Determination of the strain along [100] under uniaxial stress that yields a target minimum direct gap in AgNO2 (Imm2)

For AgNO2 (Imm2), the strain along [100] under uniaxial stress is sought that yields a minimum direct gap of 1.55 eV, with a tolerance of 0.01 eV. Answers are obtained from rev-vdW-DF2 calculations carried out with VASP. The available runs are restricted to settings of -1.2, 0, +1.2 and +2.4 %.

At 0 %, the first result is 1.58 eV.
The first value is above the target, and a single point cannot show the trend. A run at +2.4 % therefore follows, giving 1.65 eV.
From a linear estimate through the last two points, the target is expected near -1.0 %. We therefore run at -1.2 %, the closest available setting, and obtain 1.55 eV.
The value thus meets the target of 1.55 eV within the stated tolerance, and the search ends here after three runs.